Search for a specified elastic constant C33 in crystals of space group P4/mmm that contain nickel

This section identifies which of 11 crystals of space group P4/mmm that contain nickel reaches an elastic constant C33 of 354 GPa to within 8 GPa. Each candidate is calculated in turn with PBEsol in GPAW. The following table lists the formation energy of the candidates, taken from earlier calculations.

```
candidate,formation energy (eV/atom)
Ga2NiPt,-0.461
Al2NiCu,-0.461
NiRu2Si2Ge,-0.453
NiIr,0.053
CoNiSn2,0.021
CoNi,0.004
ZnNi,-0.274
Al2NiRh,-0.848
NiPt,-0.079
NiW,0.047
SrNiO2,-1.814
```

The choice of candidates follows a trend from earlier results for crystals of space group P4/mmm that contain nickel: a higher formation energy mostly comes with a higher elastic constant C33. Al2NiCu is calculated first and gives an elastic constant C33 of 188 GPa. Since the result falls short of the target, the next candidate has a higher formation energy. This is NiIr (0.053 eV/atom), which gives 380 GPa. A straight line through the last two results puts the target at a formation energy of about −0.017 eV/atom. Of the remaining candidates, CoNi comes nearest (0.004 eV/atom), and it gives 351 GPa. It is the crystal that was looked for, and the search ends here.